The volume per atom of Ni2Pd4Ge3 (Amm2) is to be brought to 15.3 Å³, within 0.1 Å³, by choice of the share of Ge replaced by Sn. Runs at several settings are calculated with PBEsol in VASP. Only the settings 0, 33.3, 66.7 and 100 % can be used for the runs.

The first run is made at 100 %, and 15.8 Å³ is obtained. Too high a value was returned by the first run, made at an extreme setting. This left settings on a single side, of which 66.7 % was taken next. It gave 15.3 Å³. The result lies close enough to the target, and no further runs are needed. In total, two runs were made.